**Tuning the ionisation energy of GaSb (zinc blende) by thickness of a film with (110) faces**

Target: an ionisation energy of 4.702 eV within 0.020 eV for GaSb (zinc blende). Variable: thickness of a film with (110) faces. Calculations: LDA, the unnamed code. Restriction: the setting is limited to 4.3, 8.6, 12.8 and 17.1 Å.

Starting at 4.3 Å: 4.977 eV.

Since the first run already sat at an end of the range and came out too high, every remaining candidate lies on one side of it. Next: 8.6 Å. Result: 4.695 eV.

The result lies within the tolerance around the target 4.702 eV. The search stops after two runs.